At which share of Se replaced by S does the band gap of Se (P3_121) reach 0.54 eV, within 0.06 eV? We answer this with PBEsol+D3 calculations in SIESTA. We used structures previously relaxed at the PBE+D3(BJ) level. Runs can be performed at 0, 11.1, 44.4, 77.8 and 100 %, but not at any intermediate setting.

A first run at 77.8 % gives 1.36 eV. The value is above the target. A second run at 100 % is needed to find the direction, and gives 1.64 eV. Fitting a straight line to the last two runs gives about 13 %. Running at 11.1 %, the nearest setting, yields 0.50 eV. The result falls within the tolerance, and no further runs are needed.